Calculations with GFN1-xTB in tblite are used to find, among 9 crystals that contain tin, one whose minimum optical phonon frequency equals 25.50 cm⁻¹ within 2.00 cm⁻¹. One candidate is calculated at a time. The mean atomic mass, known for all candidates, is given in the table below.

```json
[
  {"candidate": "Si4SnC5", "structure": "R3m", "mean atomic mass (u)": 29},
  {"candidate": "Si5Ge7Sn2", "structure": "Imm2", "mean atomic mass (u)": 63},
  {"candidate": "Si3Sn", "structure": "Fmm2", "mean atomic mass (u)": 51},
  {"candidate": "Si3Sn", "structure": "R3m", "mean atomic mass (u)": 51},
  {"candidate": "Si7SnC8", "structure": "P3m1", "mean atomic mass (u)": 26},
  {"candidate": "SiSn3", "structure": "P6_3mc", "mean atomic mass (u)": 96},
  {"candidate": "Si5Sn2Pb", "structure": "Pm", "mean atomic mass (u)": 73},
  {"candidate": "SiSn", "structure": "wurtzite", "mean atomic mass (u)": 73},
  {"candidate": "Si2Ge3Sn", "structure": "C222", "mean atomic mass (u)": 65}
]
```

Among crystals that contain tin, a higher mean atomic mass has mostly gone with a lower minimum optical phonon frequency in earlier results, and the search uses this as a guide.

The first calculation, for Si3Sn (R3m), yields 58.02 cm⁻¹. The value is above the target. Next comes a crystal with a higher mean atomic mass: Si5Sn2Pb, at 73 u. Its result is 26.48 cm⁻¹. This value lies within the tolerance, which identifies the crystal sought. The search stops after two runs.